At which biaxial strain in the (001) plane does the mean nearest-neighbour distance of Mo5SiB2 (I4/mcm) reach 2.3148 Å, within 0.0050 Å? Calculations with r2SCAN in the unnamed code answer this. Only the settings -2.4, -1.2, 0, +1.2 and +2.4 % are available for the runs, so the answer has to be one of these.

We start at -2.4 %. The result is 2.2502 Å. The value so far is too low. Since stretching a crystal usually moves its atoms apart, the next setting to try is 0 %, which gives 2.2916 Å. A straight line through the last two runs reaches the target at about +1.3 %. The nearest available setting is +1.2 %, which gives 2.3176 Å. At +1.2 %, the value is 2.3176 Å, which meets the target of 2.3148 Å. The search took three runs.